# Screening crystals that contain palladium by longitudinal speed of sound

This search goes through 14 crystals that contain palladium to find one with a longitudinal speed of sound of 5.9 km/s, within 0.1 km/s. Candidates are calculated one by one with PBEsol, using the unnamed plane-wave code.

The table below lists the mean atomic mass of each candidate, which is already known.

| candidate | structure | mean atomic mass (u) |
|---|---|---|
| Al3Pd5 | Cmmm | 76.6 |
| Ti4PdPt3Ge4 | P-43m | 97.8 |
| Zr3Al3PdRh2 | P-62m | 74.1 |
| PdRh2 | Immm | 104.1 |
| ScPdSb | half-Heusler | 91.0 |
| V2Pd | P4/nmm | 69.4 |
| CuPd3 | I4/mmm | 95.7 |
| PdRuSi2 | P4/mmm | 65.9 |
| CaPd | CsCl type | 73.2 |
| Au3Pd | Cu3Au type | 174.3 |
| AgPdSn2 | P-3m1 | 112.9 |
| MnPd3 | Cu3Au type | 93.5 |
| PdPtBr4 | Pc | 103.5 |
| PdRuGe | half-Heusler | 93.4 |

Among crystals that contain palladium, a higher mean atomic mass mostly goes with a lower longitudinal speed of sound, as earlier results show. We use this to choose among the candidates.

1. The first candidate is ScPdSb. Its longitudinal speed of sound comes out as 5.0 km/s.
2. The value is short of the target, so a crystal with a lower mean atomic mass comes next. For V2Pd, with 69.4 u, the result is 5.6 km/s.
3. The result is below the target. The next choice is a crystal with a lower mean atomic mass: PdRuSi2, at 65.9 u. It gives 5.9 km/s.

The target is met by PdRuSi2, with 5.9 km/s.